The biaxial strain in the (10-10) plane is varied until the calculated mean nearest-neighbour distance of BaGe3SnO9 (P-6c2) comes within 0.0009 Å of 1.8497 Å. All runs use PBEsol in VASP. Runs are restricted to the settings 0, +1.2, +2.4 and +3.6 %.

The first run, at 0 %, gives 1.8429 Å. At this stage the result was too low. It is known that stretching a crystal usually moves its atoms apart. Accordingly, the search moved to +1.2 %, where the calculated value was 1.8470 Å.

A linear estimate from the last two runs places the target near +2.0 %. The closest available setting is +2.4 %, which gives 1.8514 Å. The target value, 1.8497 Å, falls between the results for +1.2 % and +2.4 %, which are neighbouring settings. Neither result lies within the tolerance, and the search therefore found no suitable setting. The setting +2.4 % comes closest, with 1.8514 Å, and a linear estimate places the target near +1.9 %.

A complete list of the runs, in the order in which they were made, is given in the table below.

| strain (%) | mean nearest-neighbour distance (Å) |
|---|---|
| 0 | 1.8429 |
| 1.2 | 1.8470 |
| 2.4 | 1.8514 |